### Selecting a candidate by maximum zone-centre phonon frequency without LO shift from crystals of three elements

This memo reports a search among 8 crystals of three elements for one with a maximum zone-centre phonon frequency without LO shift of 510.1 cm⁻¹, to within 20.0 cm⁻¹. Candidates are calculated one after another with r2SCAN+D3(BJ)-ATM using the unnamed code.

The mean atomic mass of every candidate is already known and is listed below.

| candidate | mean atomic mass (u) |
|---|---|
| ScNbO4 (P-4m2) | 33.6 |
| HfSeS (P3m1) | 96.5 |
| Hf3Ge3N8 (Imm2) | 61.8 |
| TiSiC2 (R3m) | 25.0 |
| AlCuS2 (P6_3/mmc) | 38.7 |
| GaAl3As4 (Amm2) | 56.3 |
| GeSeS (P3m1) | 61.2 |
| WMoSe4 (Pmmn) | 99.3 |

As earlier results for crystals of three elements show, a higher mean atomic mass usually means a lower maximum zone-centre phonon frequency without LO shift. Candidates are chosen with this in mind.

Starting with TiSiC2 gives a maximum zone-centre phonon frequency without LO shift of 774.9 cm⁻¹. With the result too high, the search moves to GaAl3As4, whose mean atomic mass is 56.3 u, a higher value. It yields 391.1 cm⁻¹. A straight line through the last two results puts the target at a mean atomic mass of about 46.6 u. Of the remaining candidates, AlCuS2 comes nearest (38.7 u), and it gives 509.8 cm⁻¹. Since this crystal fits, the search stops after three runs.